**Which value of the pressure gives Mg2ZnCdO4 (P3m1) the required mean nearest-neighbour distance**

The task: find the pressure at which Mg2ZnCdO4 (P3m1) has a mean nearest-neighbour distance of 1.9408 Å, give or take 0.0010 Å. Each trial is an LDA calculation run in the unnamed plane-wave code. Keep in mind that results can be obtained for 0, 1.5, 3 and 6 GPa only, so those are the settings we can check.

The first run, at 1.5 GPa, gives 1.9600 Å. The current value is too high, and pressure usually brings the atoms closer together. Both together point to 3 GPa as the next setting. Running it gives 1.9534 Å. Using a linear estimate through the last two points gives about 5.9 GPa. The nearest setting is 6 GPa, and there the value is 1.9412 Å. This is within the tolerance, so the search ends here.

The runs described above are summarised below, from first to last.

```
pressure (GPa),mean nearest-neighbour distance (Å)
1.5,1.9600
3,1.9534
6,1.9412
```